### Screening crystals that contain cadmium for a particular mean nearest-neighbour distance

Calculations with PBE in GPAW are used to identify which of 9 crystals that contain cadmium reaches a mean nearest-neighbour distance of 3.19 Å, within 0.03 Å. The candidates are treated one at a time.

The candidates are listed below together with their mean atomic mass, which is known beforehand.

```
candidate   structure  mean atomic mass (u)
BeCdSeS          P3m1                    58
CdHg2Se3         P3m1                   125
Zn5CdS6          P3m1                    53
ZnCdF4       I4_1/amd                    42
Rb2CdSnI6        P4/m                   116
MnCdO3         I4/mcm                    43
CdZnS2            R3m                    60
Li2Cd4AuPt        R3m                   107
Mg2Cd            Cmcm                    54
```

For crystals that contain cadmium, earlier work suggests a general tendency: where the mean atomic mass is higher, the mean nearest-neighbour distance is mostly larger as well. The search makes use of this.

1. The first calculation, for ZnCdF4, yields 2.25 Å.
2. Too low, then. Moving to a higher mean atomic mass leads to Rb2CdSnI6 (116 u), for which the calculation returns 3.21 Å.

That matches the target of 3.19 Å, so this crystal is the one being looked for.